Calculations with HSE06+D3(BJ) in VASP 6.6.1 are used to find the strain along [11-20] under uniaxial stress at which TaS2 (R-3m) has a Fermi velocity of 6.780 ×10⁵ m/s, within 0.010 ×10⁵ m/s. These calculations start from structures relaxed with another method, r2SCAN+D3(BJ). The set of permitted settings is limited to -3, -2, -1 and 0 %.

At -2 %, the first run yields 6.823 ×10⁵ m/s. This is too high, and one run does not show which way to go. A second run at -3 % gives 7.053 ×10⁵ m/s. The last step went the wrong way. The next run is at -1 %, on the other side, and gives 6.820 ×10⁵ m/s. The direction was right, the step too small. Continuing to 0 % gives 6.774 ×10⁵ m/s. With 6.774 ×10⁵ m/s at 0 %, the target of 6.780 ×10⁵ m/s is met after four runs. Interpolation between the runs places the exact value of 6.780 ×10⁵ m/s at about -0.13 %.

The complete sequence of runs, as performed, is given in the table that follows.

```
strain (%)  mean Fermi velocity (×10⁵ m/s)
-2                                   6.823
-3                                   7.053
-1                                   6.820
0                                    6.774
```